At which strain along [001] under uniaxial stress does the volume per atom of Cu2AuAsSe3S (Cm) come to 22.62 Å³? The answer is found by calculations with PBE in VASP. A deviation of up to 0.02 Å³ is accepted. Only the settings -3, -1.5, 0, +1.5 and +3 % are available for runs.

The first run is at +1.5 %. It gives 22.80 Å³. The value so far is too high. Since stretching a crystal usually gives it more volume, the next setting is taken from the side this points to. That setting is 0 %. It gives 22.73 Å³. The linear estimate through the two latest points is -2.4 %. Rounded to an available setting, this is -3 %. The calculation there gives 22.53 Å³. Fitting a straight line to the last two runs gives an estimate of -1.6 %. The run is made at -1.5 %, the nearest available setting. The result is 22.63 Å³. This value lies within the tolerance. The search is complete after four runs.

The table below lists all runs described above, in the order in which they were made.

| strain (%) | volume per atom (Å³) |
|---|---|
| 1.5 | 22.80 |
| 0 | 22.73 |
| -3 | 22.53 |
| -1.5 | 22.63 |